At what share of Na replaced by Cs does the transverse speed of sound of NaI (rock salt) equal 1.34 km/s to within 0.03 km/s? This is determined by PET-OMAD-S calculations in UPET. Only the settings 0, 25, 75 and 100 % can be computed.

The first run, at 75 %, gives 1.11 km/s. Too low. With one point the direction is undetermined, so the next run is at 25 %: 1.33 km/s. The tolerance is met, and no further runs are needed. The search took two runs.